At which pressure does the density of InAgO2 (R-3m) come to 7.7 g/cm³, within 0.1 g/cm³? I settle this with PBEsol calculations in Quantum ESPRESSO 7.5. The set of settings I can compute is fixed to 0, 4, 8 and 16 GPa, and no other setting can be checked.

I start at 0 GPa. The result is 7.3 g/cm³. The result so far is too low. Since pressure raises the density, I move to 4 GPa, which gives 7.5 g/cm³. From a straight line through the last two results, I expect the target near 8.0 GPa. At 8 GPa, the nearest setting I can use, the result is 7.7 g/cm³. This is within the tolerance, so I stop here.